**Tuning the electron affinity of ZnSiO3 (C2/m) through the thickness of a film with (001) faces**

The aim is to find the thickness of a film with (001) faces that brings the electron affinity of ZnSiO3 (C2/m) to 4.759 eV within 0.020 eV. We calculate this with PBEsol in GPAW 26.7.0. We compute this quantity only at 5.5, 11, 16.6 and 22.1 Å.

Starting at 16.6 Å, we obtain a value of 4.897 eV. This lies above the target, and one point cannot show how the value changes, so a second run follows at 5.5 Å. It gives 4.626 eV. We place the next run at 11 Å, between 5.5 Å and 16.6 Å, whose results bracket the target, and obtain 4.747 eV. With this value inside the tolerance around the target of 4.759 eV, the search concludes.